To find the strain along [1-100] under uniaxial stress at which SnS2 (CdI2 type) has a uniaxial stress of -1.105 GPa (within 0.100 GPa), I ran a series of PBE+D3(BJ) calculations in VASP. Calculations can only be run at the following settings: -1, -0.5, +0.5 and +1 %.

At +1 %, the calculation gives 1.117 GPa. At this point the result is too high. It is known that more stretching needs more tensile stress, so the search moves to +0.5 %. This gives 0.566 GPa.

A straight line through the last two runs reaches the target at about -1.02 %. The nearest available setting is -1 %, which gave -1.154 GPa. With the result inside the tolerance, the search stops at this point.

The full set of runs, in the order in which they were carried out, is given below.

| strain (%) | uniaxial stress (GPa) |
|---|---|
| 1 | 1.117 |
| 0.5 | 0.566 |
| -1 | -1.154 |